# A crystal with a chosen formation energy, picked from crystals of four elements

Search over 10 crystals of four elements for a formation energy of -3.2512 eV/atom, within 0.1000 eV/atom. Method: r2SCAN. Program: VASP 6.6.1. One candidate per run. Earlier calculations give the mean nearest-neighbour distance of each candidate:

```
candidate,structure,mean nearest-neighbour distance (Å)
Ba2BiSbO6,R-3,2.19
Ba3SrNb2O9,P-3m1,2.19
HfTi2V2Si3,Pmmm,2.58
Mg2HfGeO6,Cc,1.86
KHf2InO6,P4/mmm,2.18
Ti3WSi2Ge2,Pmmm,2.58
La2TiGeO7,Cmc2_1,1.98
Ba2CaWO6,I4/m,2.14
CoPt3Si3Ge,Pm,2.36
Be2SiSnAs4,I-4,2.32
```

The choice follows a trend seen in earlier results for crystals of four elements. There, a larger mean nearest-neighbour distance mostly means a higher formation energy.

The first candidate is Ti3WSi2Ge2. Its formation energy is -0.2834 eV/atom. Too high. Next is a crystal with a smaller mean nearest-neighbour distance, Ba2CaWO6 at 2.14 Å. Result: -3.1004 eV/atom. The result is above the target. La2TiGeO7 has a smaller mean nearest-neighbour distance (1.98 Å) and is tried next. It gives -3.2386 eV/atom. This is the one that was looked for, with the target of -3.2512 eV/atom met.